# Adjusting the strain along [110] under uniaxial stress to reach a target mean nearest-neighbour distance in Zr3HfO8 (P-4m2)

The task was to determine the strain along [110] under uniaxial stress that brings the mean nearest-neighbour distance of Zr3HfO8 (P-4m2) to 2.066 Å within 0.001 Å. I used PBEsol in GPAW 26.7.0 for this. Please keep in mind that the runs are restricted to -3, -2, -1 and 0 %.

The first run, at 0 %, gave 2.070 Å.

With the result too high, I relied on the fact that stretching a crystal usually moves its atoms apart. That points towards -1 %, which gave 2.066 Å.

With this result the target is met within the tolerance, after two runs.